We ask which of 11 crystals that contain scandium has a band gap of 2.440 eV, within 0.090 eV, and calculate the band gap one candidate at a time with optPBE-vdW in VASP 6.6.1.

The table below lists the volume per atom of every candidate from earlier calculations.

| candidate | volume per atom (Å³) |
|---|---|
| Sc3AlN4 (Amm2) | 14.11 |
| ScGe2BiTe5 (R3m) | 32.03 |
| Ca2ScBiO6 (R-3) | 13.68 |
| Y3ScS4 (Pm-3m) | 20.64 |
| Sc3AgAs2Te2 (P-4m2) | 29.28 |
| ScGe2BiS5 (R3m) | 23.95 |
| ScIn2Cu3O6 (C2/m) | 14.00 |
| ScGe2BiSe5 (R3m) | 26.82 |
| Ba2ScBiO6 (R-3) | 15.23 |
| Sc2TeSe2 (R3m) | 26.74 |
| ScAlN2 (Cmmm) | 13.12 |

Earlier work on crystals that contain scandium shows the band gap mostly falling as the volume per atom rises, so candidates with a larger volume per atom are expected to have a smaller band gap. For Ba2ScBiO6, the first candidate, we obtain a band gap of 1.561 eV. Since the value lies below the target, we choose a smaller volume per atom and calculate ScAlN2 (13.12 Å³), which gives 2.493 eV. The search therefore ends with this crystal after two runs.